At which biaxial strain in the (001) plane does Pb6SeS5 (C2/m) have a volume per atom of 28.483 Å³, within 0.070 Å³? We answer this question with PET-OMat-S calculations in UPET 0.3.1. Only the settings -1.5, 0, +1.5 and +3 % are open to us for calculations.

At 0 %, our first run yields 27.564 Å³. So far the result is too low. We know that stretching a crystal usually gives it more volume. This points to +1.5 %, which yields 28.002 Å³.

The last two runs suggest, by a straight line, that the target lies at about +3.1 %. We therefore run at +3 %, the closest available choice, and get 28.446 Å³. Since the value is within the tolerance, the search ends.

To keep track of the steps, the table below sets out every run in the order in which it happens.

```
strain (%)  volume per atom (Å³)
0                         27.564
1.5                       28.002
3                         28.446
```